### Target minimum direct gap of SnPbO3 (I4/mcm) and the corresponding biaxial strain in the (001) plane

A minimum direct gap of 2.80 eV, within 0.03 eV, was sought for SnPbO3 (I4/mcm) by varying the biaxial strain in the (001) plane. All runs were performed with r2SCAN in VASP. Results can be obtained at -1.5, -0.75, 0, +0.75 and +1.5 %, and at no other settings.

The calculation at 0 %, the first of the series, gave 2.71 eV. As the value was too low and the direction of change was not yet known, a second run was made at +1.5 %. It gave 2.44 eV.

A linear estimate from the last two runs places the target near −0.50 %. The run was made at −0.75 %, the closest setting available, and gave 2.85 eV. The search ended without a suitable setting. The target of 2.80 eV lies between the results for the neighbouring settings −0.75 % and 0 %, but neither is within the tolerance. The closer of the two is −0.75 %, with 2.85 eV, and a straight line between the two results reaches the target at about −0.48 %.